Which biaxial strain in the (110) plane gives SmClO (P4/nmm) the density we want

Here's the question. At what biaxial strain in the (110) plane does the density of SmClO (P4/nmm) reach 6.21 g/cm³, within 0.01 g/cm³? We answer it with PET-OMat-S calculations in UPET. Runs are possible at -0.8, 0, +0.8 and +1.6 %. That's the full list.

First run: 0 %. Result: 6.15 g/cm³.

So far the value is too low. We know that stretching a crystal usually lowers its density. So the next setting is −0.8 %. It gives 6.21 g/cm³.

That is within the tolerance. We stop here.